We search 12 crystals of space group Cmmm for a volume per atom of 14.0 Å³, within 0.3 Å³, calculating one candidate at a time with PBEsol in SIESTA.

Here is the mean atomic mass for all the candidates, known before we begin:

| candidate | mean atomic mass (u) |
|---|---|
| RuGeO4 | 39.6 |
| Ga4Ni3Pt | 81.3 |
| InCu2Sn | 90.2 |
| HfSn2Pb3O9 | 78.8 |
| NbMoS4 | 52.8 |
| TaMo | 138.4 |
| TiTaSi2 | 71.2 |
| NbMo | 94.4 |
| LuWO4 | 70.5 |
| TaNb | 136.9 |
| W2MoSe9 | 97.9 |
| HfW | 181.2 |

We lean on a trend from earlier results. In crystals of space group Cmmm, the ones with a higher mean atomic mass mostly show a larger volume per atom, and that tells us where to look.

1. First up is InCu2Sn. It comes out at 17.6 Å³.
2. The result is above the target, so we go for a lower mean atomic mass. With LuWO4, at 70.5 u, we get 12.5 Å³.
3. A straight line through the last two results aims at a mean atomic mass near 76.3 u. So we run HfSn2Pb3O9, whose mean atomic mass of 78.8 u is the closest left, and get 13.9 Å³.

Here we find it: this is the crystal we are after.